**Thickness of a film with (010) faces needed for a target ionisation energy in OsP2 (Pnnm)**

Goal: find the thickness of a film with (010) faces at which OsP2 (Pnnm) has an ionisation energy of 5.55 eV, within 0.01 eV. We use r2SCAN calculations in GPAW. The data set covers 8.8, 11.8, 14.7 and 17.7 Å and no other settings.

First run: at 14.7 Å, 5.60 eV. Too high. A single run gives no direction, so we try 17.7 Å. The result is 5.65 eV.

The last step went the wrong way. The next run is at 11.8 Å, on the other side. It gives 5.55 eV. The target is met within the tolerance. The search ends after three runs.